To find a crystal among 15 tin-doped crystals with a substitution energy of 6.346 eV, within 0.300 eV, the candidates were calculated one by one with PBE, using VASP. Before the search, the distance to the site's neighbours of every candidate was available from earlier work, and these values were tabulated as follows.

| candidate | crystal structure | defect | mean distance to neighbours (Å) |
|---|---|---|---|
| VCoSi | half-Heusler | Sn-doped, cell of 24 atoms | 2.4583 |
| Al2GaInN4 | P-42m | Sn-doped, cell of 32 atoms | 2.0936 |
| AlP | zinc blende | Sn-doped, cell of 54 atoms | 2.5387 |
| Cu8SbAs3 | Amm2 | Sn-doped, cell of 24 atoms | 2.7498 |
| Al6CoRh | P-6m2 | Sn-doped, cell of 32 atoms | 2.5679 |
| InCuO2 | R-3m | Sn-doped, cell of 28 atoms | 2.1475 |
| CaAlSi | P-6m2 | Sn-doped, cell of 24 atoms | 2.5783 |
| TaNb3N4 | P-6m2 | Sn-doped, cell of 32 atoms | 2.3840 |
| TaAs | I4_1md | Sn-doped, cell of 36 atoms | 2.7394 |
| Sc2InN3 | P-3m1 | Sn-doped, cell of 36 atoms | 2.2483 |
| Zr4AlCdC2 | P-6m2 | Sn-doped, −0.75% biaxial strain in the (0001) plane, cell of 32 atoms | 3.1907 |
| ZrTiN2 | R-3m | Sn-doped, cell of 28 atoms | 2.2128 |
| K2NbSbO6 | Fm-3m | Sn-doped, cell of 40 atoms | 2.0685 |
| YCuAs2 | P4/nmm | Sn-doped, cell of 32 atoms | 2.6236 |
| Ga3SbS4 | I4/mmm | Sn-doped, cell of 32 atoms | 2.7682 |

For tin-doped crystals, a larger distance to the site's neighbours had mostly coincided with a lower substitution energy in earlier results, so candidates were selected with this in mind.

The calculation for Sn-doped Sc2InN3, the first candidate, gave 0.298 eV. This was too low, so a crystal with a smaller distance to the site's neighbours was tried next: Sn-doped K2NbSbO6, with a distance to the site's neighbours of 2.0685 Å. It gave 6.251 eV. This crystal therefore matched the target of 6.346 eV, and the search was complete after two runs.